# Determination of the share of Sc replaced by In that gives ScN (zinc blende) a specified lattice parameter a

The question considered here is the share of Sc replaced by In at which ScN (zinc blende) attains a lattice parameter a of 4.89 Å, with a tolerance of 0.01 Å. Calculations with LDA, carried out in SIESTA, are used to answer it. Calculations are available only at 0, 25, 50, 75 and 100 %.

At 25 %, the starting point, the calculation gives 4.84 Å. Since the result falls short of the target and the direction of the dependence is not yet known, a further run follows at 75 %. The result there is 4.93 Å.

The last two results, joined by a straight line, point to about 53 %. The nearest available setting is used, at 50 %, and gives 4.89 Å. With this result inside the tolerance, the search is complete after three runs.